### Crystals that contain zinc screened by formation energy

Which of 9 crystals that contain zinc has a formation energy of -0.349 eV/atom, within 0.080 eV/atom? Candidates are calculated one by one with PBE in SIESTA.

Below, the mean nearest-neighbour distance of each candidate, taken from earlier calculations.

| candidate | mean nearest-neighbour distance (Å) |
|---|---|
| CaZn3O4 (Pm) | 2.01 |
| Na6ZnCd2 (C2/m) | 3.02 |
| Mg2ZnCu3 (R-3m) | 2.64 |
| Mg2ZnGeO4 (P2/m) | 2.17 |
| ZnCr2O4 (I4_1/amd) | 1.99 |
| La2ZnNiO6 (R-3) | 2.03 |
| ZnBi3N (Pm-3m) | 2.71 |
| MgZn2CdO4 (I4/mmm) | 2.16 |
| La2ZnNiSb4 (P-4m2) | 2.95 |

The choice rests on earlier results for crystals that contain zinc. There, the formation energy is mostly higher where the mean nearest-neighbour distance is larger. Starting with ZnCr2O4 gives -1.970 eV/atom. Too low. A crystal with a larger mean nearest-neighbour distance comes next: Mg2ZnCu3, at 2.64 Å. It gives -0.191 eV/atom. To bring the value down, the next candidate has a smaller mean nearest-neighbour distance: Mg2ZnGeO4 (2.17 Å). It returns -1.855 eV/atom. No match was found. Given the rule that guided the search and the values found so far, the mean nearest-neighbour distance of the wanted crystal should fall between 2.17 Å and 2.64 Å. Every untried candidate lies outside that range. The nearest value came from Mg2ZnCu3, at -0.191 eV/atom.